The aim is the pressure at which HfPbSO2 (Pmm2) has a lattice parameter b of 4.9603 Å (tolerance 0.0100 Å). Runs were done with PBE in CP2K 2026.2. Only 0, 4, 8 and 12 GPa can be run, and nothing in between.

I began at 0 GPa and got 5.1898 Å. The value so far is too high. Since pressure usually shortens the lattice parameters, the next setting to try is 8 GPa, which gives 5.0239 Å. Fitting a line through the last two results puts the target near 11.1 GPa. I ran the nearest setting, 12 GPa: 4.9612 Å. The target was 4.9603 Å, and this result is within the tolerance, which ends the search.